Which of 10 crystals of the Cu3Au type has a Debye temperature of 383.1 K within 10.0 K? Candidates calculated in turn with PBEsol using VASP. Listed below: candidates and mean atomic mass (known beforehand).

| candidate | mean atomic mass (u) |
|---|---|
| Ni3Tc | 68.3 |
| NiAg3 | 95.6 |
| NiIr3 | 158.8 |
| Mn3Sb | 71.6 |
| NbCo3 | 67.4 |
| NiPd3 | 94.5 |
| Pt3Rh | 172.0 |
| Zn3W | 95.0 |
| TaPt3 | 191.5 |
| VRh3 | 89.9 |

Guide for the search: in earlier results for crystals of the Cu3Au type, Debye temperature mostly falls as mean atomic mass rises, a higher mean atomic mass going with a lower Debye temperature. Run 1, Mn3Sb: Debye temperature 479.6 K. Above target. The next candidate, NiAg3, has a higher mean atomic mass of 95.6 u and returns 256.1 K. Linear estimate puts the mean atomic mass at about 82.0 u, so VRh3 (89.9 u) is next. It gives 555.4 K. Above target, so higher mean atomic mass next: Zn3W, mean atomic mass 95.0 u, gives 382.6 K. That meets the target of 383.1 K, so this crystal is the one looked for. Stopped after four runs.